# The strain along [0001] under uniaxial stress at which BiTeCl (P6_3mc) reaches the volume per atom I was after

At which strain along [0001] under uniaxial stress does the volume per atom of BiTeCl (P6_3mc) come to 32.87 Å³, within 0.02 Å³? I tried to answer this with MACE-MPA-0+D3(BJ) calculations in MACE. Only the following settings could be computed: -0.75, 0, +0.75 and +1.5 %.

I began with 0 %, which gives 32.60 Å³.

So far the value was too low. It is well established that stretching a crystal usually gives it more volume, so the next setting to try was +1.5 %, and it gave 32.86 Å³. That result lies within the tolerance, so two runs were all it took.